Which of 8 crystals of the Cu3Au type has a shear modulus of 51.72 GPa, to within 4.00 GPa? To answer this, the shear modulus is calculated for one candidate at a time, with LDA in SIESTA 5.4.2.

Each candidate's mean nearest-neighbour distance, known from earlier work of this kind, is given in the table that follows.

```
candidate	mean nearest-neighbour distance (Å)
NiPt3	2.6838
ScIr3	2.7334
ZnAu3	2.8268
AgAu3	2.8639
VFe3	2.4465
ScSi3	2.7557
NbZn3	2.6989
GaAu3	2.8583
```

Earlier results for crystals of the Cu3Au type show that those with a larger mean nearest-neighbour distance mostly have a lower shear modulus. This guides the choice of the next candidate.

The search begins with AgAu3, for which the calculation gives 33.44 GPa.

That is too low, so the next candidate is a crystal with a smaller mean nearest-neighbour distance: ZnAu3, whose mean nearest-neighbour distance is 2.8268 Å. It gives 28.16 GPa.

The result for ZnAu3 moved away from the target, against the rule of thumb, so mean nearest-neighbour distance is not all that counts. The search goes on. As the result lies below the target, the next choice is ScSi3, with a smaller mean nearest-neighbour distance of 2.7557 Å. It gives 52.04 GPa.

This crystal meets the requirement, and the search is complete.